This section asks which pressure gives PtSn3Se2S6 (Cm) a lattice parameter a of 23.099 Å, within 0.060 Å. Each run is a PET-MAD-S 1.6+D3(BJ) calculation in UPET 0.3.1. Runs can be carried out at 0, 1, 2 and 3 GPa but not in between or beyond these settings.

We start at 0 GPa, which gives 23.917 Å.

It is well established that pressure usually shortens the lattice parameters. With the current value too high, the sensible next choice is 2 GPa, and it yields 23.107 Å.

That is within the tolerance, so the search stops here.